Searching crystals of three elements for a target minimum direct gap

This search covers 16 crystals of three elements. The goal is a minimum direct gap of 5.75 eV within 0.20 eV, and we calculate candidates one at a time using mBJ in VASP 6.6.1. The crystal structures used here had been relaxed beforehand with PBEsol. We already have the mean atomic mass for all candidates, as listed below.

| candidate | structure | mean atomic mass (u) |
|---|---|---|
| Al3InO6 | R3 | 29 |
| SrZn2As2 | P-3m1 | 74 |
| Mn2SeO | P-4m2 | 51 |
| Si2As2O | Cmc2_1 | 44 |
| Al4As3P | Amm2 | 45 |
| ZnBeO2 | I-42d | 27 |
| Ag3SbO3 | R3c | 70 |
| Sc2GeTe4 | I-4m2 | 96 |
| Pb6SeS5 | C2/m | 124 |
| NaSbS3 | R3c | 48 |
| SrTiO3 | R3m | 37 |
| Si3Ge3N8 | P-6 | 30 |
| Cu7AgO4 | P2/m | 51 |
| MgGeAs2 | Pna2_1 | 62 |
| Zr3HfO8 | P-4m2 | 48 |
| Pb2OF5 | C2/m | 66 |

In earlier results for crystals of three elements, the ones whose mean atomic mass is higher mostly have a minimum direct gap that is smaller, so the mean atomic mass is a useful guide here.

The search begins with SrTiO3. Its minimum direct gap is 3.37 eV. That is too low, so a crystal with a lower mean atomic mass is next: Al3InO6, whose mean atomic mass is 29 u. It gives 5.66 eV. So this is the one, and no further candidates need checking.